To identify which of 11 films that contain ruthenium has a surface energy of 2.1 J/m² within 0.1 J/m², we calculate the candidates one at a time with SevenNet-0 in SevenNet 0.13.0.

Earlier calculations report the mean nearest-neighbour distance of all candidates, and the table below summarises these values.

| candidate | crystal structure | film | mean nearest-neighbour distance (Å) |
|---|---|---|---|
| TaNb2Ru9(0001) | P-3m1 | 20.0 Å | 2.6786 |
| RuGe(001) | P2_13 | 4.8 Å | 2.4319 |
| Ti4AlRu5(101) | P4/mmm | 8.9 Å | 2.5079 |
| Al4CuRu(100) | P4/nmm | 4.1 Å | 2.4372 |
| CaRuO3(100) | Pnma | 8.3 Å | 2.0231 |
| CoNiCuRu(100) | I-4m2 | 7.1 Å | 2.4560 |
| Ta5RuW4(110) | P4/mmm | 4.5 Å | 2.5969 |
| TiRuO4(010) | Cmmm | 13.3 Å | 1.9100 |
| AlGaCoRu(110) | P4mm | 8.4 Å | 2.4677 |
| TiAlCoRu(110) | F-43m | 8.3 Å | 2.4752 |
| PtRuRe2Si2(100) | Pmn2_1 | 5.9 Å | 2.4452 |

In earlier results for films that contain ruthenium, the surface energy is mostly higher where the mean nearest-neighbour distance is larger. This guides which candidate we examine next.

For RuGe(001), the first candidate, we obtain a surface energy of 1.0 J/m². Since the result is too low, the next candidate has a larger mean nearest-neighbour distance. For TaNb2Ru9(0001) (2.6786 Å), we obtain 2.1 J/m². With this result, the search finds the crystal that matches the target of 2.1 J/m².